The aim was a volume per atom of 34.0 Å³ for Cd5Te4S (R3m), within 0.3 Å³, by adjusting the share of Te replaced by Se. All runs were PET-OMat-S calculations in UPET 0.3.1. We can run at 0, 25, 62.5, 75 and 100 %, but not at anything in between or beyond those.

To begin with I did a run at 62.5 % and got 31.0 Å³. This falls short of the target. With only one point it is unclear in which direction to move, so the next run was at 75 %, which gave 30.3 Å³. A straight line through the last two runs reaches the target at about 9 %. The nearest available setting is 0 %, which gave 34.2 Å³. That falls within the tolerance, so no further runs were needed.